MgTi2NiO6 (R3): choosing the biaxial strain in the (0001) plane to reach a target volume per atom

The question here is at which biaxial strain in the (0001) plane the volume per atom of MgTi2NiO6 (R3) reaches 10.04 Å³, within 0.02 Å³. We answer it with PBEsol calculations in SIESTA. Only the settings -1, 0, +1 and +2 % can be computed, and the search is restricted to these values.

The search begins at +1 %, with a result of 10.17 Å³.

The result so far is too high, and stretching a crystal usually gives it more volume. On that basis the search continues with 0 %, which returns 10.05 Å³.

This meets the target of 10.04 Å³ within the tolerance, so no further runs are needed.